The aim was to find the biaxial strain in its plane that brings the mean nearest-neighbour distance of Mo2Te3Se (single layer) to 2.6585 Å, within a tolerance of 0.0009 Å, on the basis of PBE+D3(BJ) calculations carried out in GPAW. Runs can be carried out only at 0, +0.75, +1.5 and +3 %, with no intermediate settings.

Starting at 0 %, we obtain 2.6542 Å.

It is known that stretching a crystal usually moves its atoms apart. As the value reached so far is too low, the search moves to the side this points to, where +0.75 % gives 2.6584 Å.

The result lies close enough to 2.6585 Å to fall within the tolerance, and no further runs are needed.